The aim was to identify which of 15 crystals that contain aluminium had a formation energy of −0.412 eV/atom within 0.100 eV/atom. Candidates were calculated one after the other with PBE in VASP 6.6.1. Each candidate is listed below together with its known mean atomic mass.

```
candidate      structure  mean atomic mass (u)
Al4Ga2Sb4AsP        P3m1                 70.03
La3MnAl2O9        P4/mmm                 44.64
GaAlN2          I4_1/amd                 31.18
Al4SbAs3             R3m                 56.81
AlGa4In3Sb8           Pm                101.53
Al2Co2Cu            R-3m                 47.08
Ti4AlN5             R-3m                 28.85
Tm3Al6Co2           Pmmn                 71.50
Al4Ni3Pt              R3                 59.89
MgZnAl3InO8           Cm                 29.53
MnCrAlSb            P2_1                 63.92
Al8GaInSb10           Cm                 80.90
LaLuSc2Al4O12       C2/m                 35.19
Sm2Al9Co3           Cmcm                 51.45
ZnAlGaO4             R3m                 32.30
```

Previous results on crystals that contain aluminium showed the mean atomic mass and the formation energy mostly rising together, those with a higher mean atomic mass having a higher formation energy. This guided the search.

The calculation for AlGa4In3Sb8, the first candidate, yielded −0.136 eV/atom. Since the value exceeded the target, the next candidate was chosen with a lower mean atomic mass. The calculation for Al8GaInSb10 (80.90 u) yielded −0.155 eV/atom. As the result was too high, Tm3Al6Co2 followed, with a lower mean atomic mass of 71.50 u. It gave −0.375 eV/atom. The result met the target of −0.412 eV/atom within the tolerance, and this crystal was taken as the one sought.